Given 12 sheets that contain selenium, we look for one whose electron affinity equals 5.837 eV within 0.050 eV, calculating candidates one by one with LDA in GPAW 26.7.0. The crystal structures were relaxed beforehand with PBEsol. The table lists the band gap of every candidate, taken from earlier calculations.

<table>
<tr><th>candidate</th><th>band gap (eV)</th></tr>
<tr><td>MnBi2Se4</td><td>0.447</td></tr>
<tr><td>ZrTiSeS2O3</td><td>0.410</td></tr>
<tr><td>HfSeS</td><td>0.543</td></tr>
<tr><td>BiSb3Se6</td><td>0.491</td></tr>
<tr><td>WMoSe4</td><td>1.541</td></tr>
<tr><td>HfSn2Se6</td><td>0.205</td></tr>
<tr><td>ZrHf4Se10</td><td>0.275</td></tr>
<tr><td>SrBiSe2F</td><td>0.671</td></tr>
<tr><td>BiSb3Te4Se2</td><td>0.621</td></tr>
<tr><td>Sb2Se3</td><td>0.693</td></tr>
<tr><td>WMo3Se8</td><td>1.527</td></tr>
<tr><td>MoSeS</td><td>1.589</td></tr>
</table>

For sheets that contain selenium, earlier results indicate that the electron affinity is mostly smaller where the band gap is larger. The choice of candidates follows this trend.

The first run concerns SrBiSe2F and gives 4.758 eV. The result is below target, so a smaller band gap is called for. HfSn2Se6 has 0.205 eV and comes out at 5.817 eV. The search therefore ends with this crystal.